Which of these 10 crystals that contain strontium has a bulk modulus of 165.97 GPa, within 5.00 GPa? The bulk modulus is calculated for one candidate at a time with SevenNet-0 in SevenNet.

From earlier calculations, we already know the formation energy of every candidate. The table lists them.

\begin{tabular}{lr}
\hline
candidate & formation energy (eV/atom) \\
\hline
BaSrPb2O6 (Cmmm) & -1.73 \\
SrCaRu2O6 (Imm2) & -1.80 \\
Sr4Sb2O (I4/mmm) & -1.59 \\
Ba2SrHf3O9 (P4/mmm) & -3.41 \\
BaSrTiRuO6 (P4/mmm) & -2.47 \\
SrCaNF (R3m) & -1.96 \\
BaSrHfSnO6 (P2/m) & -2.83 \\
SrLa3Bi2 (Immm) & -0.69 \\
SrNb2PbO6 (P4/mmm) & -2.39 \\
Sr3LaBi2 (Immm) & -0.76 \\
\hline
\end{tabular}

Among crystals that contain strontium, a higher formation energy has mostly gone with a lower bulk modulus in earlier results. That guides the choice here. The search opens with SrCaRu2O6, whose bulk modulus is 157.93 GPa. The result is too low. We move to SrCaNF, whose formation energy is lower at −1.96 eV/atom, and get 59.37 GPa. With SrCaNF the result moved further from the target, so the formation energy is only a rough guide. We continue. Since the result is too low, we turn to Ba2SrHf3O9, which has a lower formation energy (−3.41 eV/atom). It gives 163.91 GPa. This is the crystal we were looking for, so the search stops here.